## Finding the pressure that gives Co2Ni2RuSi10 (R3m) the wanted mean nearest-neighbour distance

I am looking for the pressure at which the mean nearest-neighbour distance of Co2Ni2RuSi10 (R3m) comes to 2.288 Å (within 0.001 Å), using PBEsol in SIESTA. For this question I am limited to the settings 0, 1.5, 3 and 4.5 GPa, and I cannot place runs between them.

At 0 GPa I get 2.306 Å. The value so far was too high. Since pressure usually brings the atoms closer together, I moved to 3 GPa, on the side this points to, and obtained 2.294 Å.

A straight line through the last two runs reaches the target at about 4.5 GPa. The nearest available setting is 4.5 GPa, which gives 2.288 Å. This is within the tolerance, so I stopped the search after three runs.